Search over share of Ge replaced by Pb for a target lattice parameter a of GeTe (R3m)

To find the share of Ge replaced by Pb giving GeTe (R3m) a lattice parameter a of 4.160 Å (tolerance 0.020 Å), a series of PBEsol calculations was run in VASP 6.6.1. Calculations are available only at the following settings: 0, 50, 75 and 100 %.

The search starts at 75 %, with a result of 4.500 Å.

The value lies above the target. To fix the direction, a further run at 100 % is made. It gives 4.554 Å.

Reversing the direction, a run at 50 % gives 4.417 Å.

The target has not yet been reached in this direction, and 0 % is tried next. The result is 4.162 Å.

The deviation from the target is within the tolerance, which ends the search.